Calculations with PBE in the unnamed code determine the biaxial strain in the (001) plane that brings the density of MnFe6Co (P4/mmm) to 8.229 g/cm³ within 0.005 g/cm³. Of all settings, only -1.5, -1, -0.5 and 0 % can be used for runs.

Starting at 0 %, the result is 8.194 g/cm³. The result is too low, and stretching a crystal usually lowers its density. The search therefore continues with -0.5 %, giving 8.230 g/cm³. That matches 8.229 g/cm³ within tolerance, and the search stops here, after two runs.